A target transverse speed of sound among crystals that contain germanium

Among 14 crystals that contain germanium, we look for one with a transverse speed of sound of 3.822 km/s, to within 0.100 km/s. Each candidate is calculated in turn with rigid-ion Morse, using LAMMPS.

Before choosing, we list the volume per atom of each candidate, which earlier calculations have already provided.

| candidate | structure | volume per atom (Å³) |
|---|---|---|
| Mg2GeSnO6 | Cm | 11.91 |
| SiGeSn2O8 | P-4m2 | 23.59 |
| Sr2SiGeO6 | P4/mmm | 10.83 |
| Mg2Zn2Ge3SnO12 | R3 | 10.20 |
| Zr4GeO10 | R-3m | 10.64 |
| Zr3GeO8 | C2/m | 11.90 |
| GeSn3O8 | C2/m | 11.28 |
| Zr2SiGeO8 | I-4m2 | 11.37 |
| BaSrGe2O6 | Fm-3m | 11.63 |
| Ti2SiGeO8 | Imm2 | 9.67 |
| Ti2SiGeO8 | C2/m | 9.65 |
| Ti2GeSnO8 | P-1 | 10.54 |
| Li2CoGeO4 | P2/m | 8.95 |
| Ba4Si3GeO12 | P1 | 16.76 |

We are guided by earlier results for crystals that contain germanium, in which those with a larger volume per atom mostly show a lower transverse speed of sound.

The search begins with Ba4Si3GeO12, whose transverse speed of sound turns out to be 2.117 km/s.

We are below the target, so we move to a smaller volume per atom and take Ti2SiGeO8 (Imm2) (9.67 Å³). The result is 5.444 km/s.

A straight line through the last two results puts the target at a volume per atom of about 13.13 Å³. Of the remaining candidates, Mg2GeSnO6 comes nearest (11.91 Å³), and it gives 3.469 km/s.

From a linear estimate based on the last two results, the target lies at a volume per atom of about 11.51 Å³. The nearest remaining candidate, BaSrGe2O6 with 11.63 Å³, gives 3.912 km/s.

That matches the target of 3.822 km/s, so this crystal is the one sought.